At which pressure does the mean nearest-neighbour distance of WGeO5 (I4mm) come to 1.816 Å, within 0.001 Å? We answer this with PBE runs in CP2K 2026.2. The setup allows runs at 0, 1.5, 3, 4.5 and 6 GPa and at no other settings.

Starting point 0 GPa. Result: 1.824 Å. The current value is too high. Because pressure usually brings the atoms closer together, the search continues with 3 GPa and gets 1.810 Å. The linear estimate from the last two runs points to 1.7 GPa. We run at 1.5 GPa, the closest setting we have, and get 1.816 Å. The result falls within the tolerance, and the search ends.